We looked for the biaxial strain in the (0001) plane that brings the strain normal to the plane of HfSe2 (CdI2 type) to 0.390 % (tolerance 0.070 %), calculating with r2SCAN+rVV10 in VASP 6.6.1. Only -1.5, -0.75, +0.75 and +1.5 % can be used as settings for the runs.

The run at -1.5 % comes out at 0.691 %. Because a crystal that is stretched in a plane usually gets thinner across it, a result that is too high calls for a move towards +0.75 %. That run gives -0.350 %. A straight line through the last two runs reaches the target at about -0.85 %. The nearest available setting is -0.75 %, which gives 0.377 %. Close enough to 0.390 %, so the search is complete.